Matching a target band gap within a set of crystals that contain gallium

Among 13 crystals that contain gallium, we look for a band gap of 2.655 eV, give or take 0.100 eV. The candidates are calculated one after another using optB88-vdW in CP2K. Before these calculations, all structures had been relaxed with PBEsol.

For every candidate, the mean atomic mass is already known and listed here.

```
candidate     structure  mean atomic mass (u)
GaAgTeSe           P4mm                    96
GaInSbP            Pmm2                    84
Al6GaBN8             Pm                    22
Ga2O3              R-3c                    37
ScGaO3         P6_3/mmc                    33
GaTlTeSe           P4mm                   120
Al2GaInBAs5         R3m                    62
ScGaN2             R-3m                    36
LiGaO2         P4_12_12                    27
Sc2Al2GaInN6         C2                    34
GaRu3          P6_3/mmc                    93
GaInSbN            Pmm2                    80
Li2AlGaTe4          I-4                    78
```

Among crystals that contain gallium, a higher mean atomic mass has mostly gone with a smaller band gap in earlier results, which helps us decide what to try.

First up is GaTlTeSe. Its band gap is 0.000 eV. With the result below the target, the next choice is Al2GaInBAs5, which has a lower mean atomic mass of 62 u. Its result is 0.000 eV. The value falls short, so we look for a lower mean atomic mass. Al6GaBN8 has 22 u and gives 3.891 eV. We need to come down, so we try a higher mean atomic mass: Ga2O3 at 37 u, which gives 2.687 eV. That lies close enough to 2.655 eV, so this is the crystal the search was meant to find.